In this exercise, we search 10 crystals that contain lead for one with a minimum direct gap of 2.066 eV, to within 0.100 eV. Each candidate is calculated separately with LAK in VASP. The atomic positions and cell shapes were relaxed with PBE first.

Each candidate comes with a known mean atomic mass, shown in this table.

```
candidate   structure  mean atomic mass (u)
SnPb2S3         P-3m1                   105
Pb6Te3Se2S       C2/m                   151
PbS         rock salt                   120
HfAl2PbO6      P4/mmm                    54
Ti2SnPb3O9     P4/mmm                    65
Al2SnPbO6        Imm2                    48
Ba2PbO4        I4/mmm                    78
MgPbO2         P4/nmm                    66
HfTiPb2O6      P4/mmm                    74
ZrSnPb2O6         R3m                    72
```

Among crystals that contain lead, earlier results show the minimum direct gap mostly falling as the mean atomic mass rises: a higher mean atomic mass usually means a smaller minimum direct gap. This guides the search.

The first candidate is Pb6Te3Se2S, and its minimum direct gap comes out as 1.190 eV. The value is too low, so we choose PbS, which has a lower mean atomic mass of 120 u. The calculation gives 1.132 eV. PbS does not follow the rule of thumb and moves us away from the target. The mean atomic mass is only a rough guide, so we carry on. We need a higher result, which points to a lower mean atomic mass. HfTiPb2O6, with 74 u, gives 2.201 eV. A linear estimate gives a mean atomic mass of about 80 u for the target. The nearest remaining candidate is Ba2PbO4 (78 u), which gives 2.005 eV. That meets the target of 2.066 eV within the tolerance, so this is the crystal we wanted.